## Screening of crystals of three elements for a given minimum direct gap

Calculations with LDA in the unnamed plane-wave code were used to find which of 9 crystals of three elements has a minimum direct gap of 2.84 eV, within 0.10 eV. We calculated one candidate at a time. The table below lists the mean nearest-neighbour distance of each candidate, taken from earlier calculations.

| candidate | mean nearest-neighbour distance (Å) |
|---|---|
| NaNbO3 (R3c) | 1.9795 |
| ScTaO4 (Cmmm) | 1.9803 |
| ZrSi5N8 (I-4) | 1.7464 |
| La2I3F3 (Amm2) | 2.6479 |
| TiSiO4 (P-6m2) | 1.6523 |
| AlB3P4 (P-43m) | 2.0360 |
| TaNbO5 (Pmc2_1) | 1.8449 |
| MgMoN2 (P6_3/mmc) | 2.1137 |
| MoTeO6 (P4/mbm) | 1.8850 |

Earlier results for crystals of three elements show that those with a larger mean nearest-neighbour distance mostly have a smaller minimum direct gap. This trend guides the choice of candidates.

The first calculation, for MoTeO6, gave 0.40 eV.

With the result below the target, we turned to TiSiO4, whose mean nearest-neighbour distance of 1.6523 Å is smaller. It yielded 4.05 eV.

A straight line through the last two results puts the target at a mean nearest-neighbour distance of about 1.7294 Å. Of the remaining candidates, ZrSi5N8 comes nearest, at 1.7464 Å, and it gave 3.36 eV.

From the last two results, a linear estimate puts the target at a mean nearest-neighbour distance of roughly 1.8173 Å. Among those left, TaNbO5 is nearest with 1.8449 Å. It yielded 2.74 eV.

It is therefore the crystal that was looked for. The search required four runs.